At what shear strain between [11-20] and [1-100] does the mean nearest-neighbour distance of Ta2CoNiSi2 (R3m) reach 2.4198 Å within 0.0009 Å? Runs with PET-OMat-S in UPET 0.3.1 settle this. Calculations are available only at 0, +1.12, +2.25 and +3.38 %, so the answer must be chosen from these settings.

The search begins at 0 % with a value of 2.4307 Å. The opening run, at the outermost setting, returned a value that is too high. The remaining candidates all lie on one side of it, so +2.25 % follows, with a result of 2.4200 Å. The target of 2.4198 Å is thereby reached within the tolerance, after two runs in total.